Determination of the pressure at which Ba2SrO3 (Cmcm) attains a specified volume per atom

A value of the pressure is sought for which Ba2SrO3 (Cmcm) has a volume per atom of 19.7 Å³, within 0.1 Å³. The volume per atom is calculated with PET-OMat-S using UPET. Runs are limited to the following settings: 0, 1.5, 3, 4.5 and 6 GPa.

The first run, at 4.5 GPa, gives 19.0 Å³. So far the value is too low. It is known that pressure lowers the volume per atom, and the search is therefore moved to 1.5 GPa, where 19.7 Å³ results. Accordingly, 1.5 GPa is the setting sought, with a value of 19.7 Å³.